I look among 12 crystals that contain nitrogen for one with a band gap of 2.561 eV, to within 0.100 eV. Each candidate is calculated in turn with TASK in VASP 6.6.1. The geometries come from an earlier relaxation with HSE06.

The mean atomic mass is already known for every candidate:

```
candidate,mean atomic mass (u)
CdGeN2 (Pna2_1),53.26
HC2N3 (Cmc2_1),11.18
Si3Sn3N8 (Pm),39.46
BaNbNO2 (P4mm),55.25
ScAlN2 (P-4m2),24.99
YScAlInN4 (P2/m),41.46
SrNbNO2 (P4mm),45.31
Ga3PN2 (Cmc2_1),44.69
SiN2 (Pa-3),18.70
GaBN2 (R3m),27.14
Ga3SbN2 (Cmc2_1),59.82
Si3Sn3N8 (C2),39.46
```

My choice follows earlier results for crystals that contain nitrogen, in which a higher mean atomic mass mostly came with a smaller band gap. For Ga3PN2, the first candidate, the band gap is 2.975 eV. The result is too high. Next is SrNbNO2, with a mean atomic mass of 45.31 u, which is higher. It gives 2.590 eV. It matches 2.561 eV within the tolerance, so this is the crystal I wanted.